Selecting a crystal by volume per atom from crystals of space group Pmm2

A volume per atom of 18.3 Å³, within 0.7 Å³, is the target for a search among 15 crystals of space group Pmm2. The calculations use PBE in VASP, one candidate after another.

The mean atomic mass of the candidates, known in advance, is listed below.

| candidate | mean atomic mass (u) |
|---|---|
| Zn2Cd2Te2SeS | 90 |
| In2CuAg5 | 104 |
| TaPb2BiO6 | 90 |
| NiCu2Pt | 95 |
| NbVN2 | 43 |
| Mg2Zn2TeS3 | 50 |
| TiNbCN | 42 |
| ZrHfTa2Si4 | 93 |
| In3Sb | 117 |
| LiTi2AlO6 | 23 |
| RuMoSiGe | 74 |
| TbZnIn2Ni12 | 72 |
| MgHgTeSe | 108 |
| MgZn3S4 | 44 |
| Si3GeSn4 | 79 |

Earlier results for crystals of space group Pmm2 show that those with a higher mean atomic mass mostly have a larger volume per atom. This guides the choice among the candidates. The search starts with ZrHfTa2Si4, which gives 17.1 Å³. Since the value lies below the target, NiCu2Pt is chosen next for its higher mean atomic mass of 95 u. It yields 12.7 Å³. The rule of thumb fails for NiCu2Pt, whose result moved away from the target. The mean atomic mass does not settle the matter alone. To raise the result, a crystal with a higher mean atomic mass is taken: MgHgTeSe (108 u). Its result is 32.1 Å³. By a linear estimate, the target lies at a mean atomic mass of about 99 u. The next candidate is In2CuAg5, nearest at 104 u, with a result of 18.3 Å³. The result lies within the tolerance, so this crystal is the one sought. The search took four runs.